The net spin moment per atom across crystals of four elements: finding a match to a target

Which of 11 crystals of four elements has a net spin moment per atom of 0.194 μB, to within 0.040 μB? We calculate the net spin moment per atom with PBEsol in SIESTA 5.4.2, one candidate at a time. The geometries used here come from an earlier relaxation with PBE. The density of states near the Fermi level of each candidate is known from earlier calculations and is listed below.

| candidate | structure | DOS within 0.2 eV of the Fermi level (states/eV per atom) |
|---|---|---|
| MnFeCoPt | Pmmm | 0.78 |
| Mn3Fe3Sn2N2 | P-4m2 | 0.84 |
| LaYTi2O6 | Pm | 0.32 |
| MgNiPd2O4 | C2/m | 0.35 |
| Na2CoRuO4 | C2/m | 0.69 |
| MnGaCu2Se4 | I-4 | 0.34 |
| AlCoCuPt | P4mm | 0.85 |
| Li2ScVO4 | P2/m | 0.39 |
| Sr2RuSnO6 | C2/m | 0.49 |
| TiAlCoMo | F-43m | 1.17 |
| Sr2FeOsO6 | Fm-3m | 0.64 |

We choose with a rule drawn from earlier results for crystals of four elements: a higher density of states near the Fermi level mostly means a larger net spin moment per atom.

We start with Sr2FeOsO6, whose net spin moment per atom comes out as 0.537 μB. Too high. The next candidate, Sr2RuSnO6, has a lower density of states near the Fermi level (0.49 states/eV per atom) and gives 0.200 μB. The search is therefore over: this crystal meets the requirement.